## Finding a target mean nearest-neighbour distance among crystals of two elements

The question was which of 15 crystals of two elements comes to a mean nearest-neighbour distance of 1.3929 Å, within 0.0500 Å. I calculated the mean nearest-neighbour distance one candidate at a time with WC in SIESTA. I started from the known mean atomic mass of each candidate, listed in the table below.

\begin{tabular}{lr}
\hline
candidate & mean atomic mass (u) \\
\hline
GeTe (R3m) & 100.11 \\
BAs (wurtzite) & 42.87 \\
SrSi2 (P4\_332) & 47.93 \\
AgW3 (Cmmm) & 164.85 \\
HgS (wurtzite) & 116.33 \\
CaCd2 (Imma) & 88.30 \\
CO2 (P6\_322) & 14.67 \\
MgO (zinc blende) & 20.15 \\
GeSn (zinc blende) & 95.67 \\
V2O5 (Cm) & 25.98 \\
NaH (rock salt) & 12.00 \\
Si7Sn (R-3m) & 39.41 \\
HfAl3 (I4/mmm) & 64.86 \\
RbO (rock salt) & 50.73 \\
Cu5Pt (C2/m) & 85.47 \\
\hline
\end{tabular}

Among crystals of two elements, a higher mean atomic mass has mostly gone with a larger mean nearest-neighbour distance in earlier results, which helped decide which candidate to try.

I started with CaCd2, whose mean nearest-neighbour distance came out at 2.9901 Å. Being too high, the result pointed to a crystal with a lower mean atomic mass. That was CO2, at 14.67 u, with a result of 1.3887 Å. That makes this crystal the one being looked for, and the search stops here.